The aim was to identify the thickness of a film with (001) faces at which BaCO3 (Pnma) has an electron affinity of 0.757 eV, within 0.008 eV. To this end, LDA calculations were carried out with GPAW 26.7.0. The available settings are restricted to 4.4, 8.9, 13.3 and 17.7 Å.

The first calculation, performed at 4.4 Å, yielded 1.143 eV.

The first run sat at the edge of the available settings and exceeded the target. The search therefore moved inward to 8.9 Å, where the result was 0.759 eV. This result agrees with the target within the tolerance, so that no further runs were required.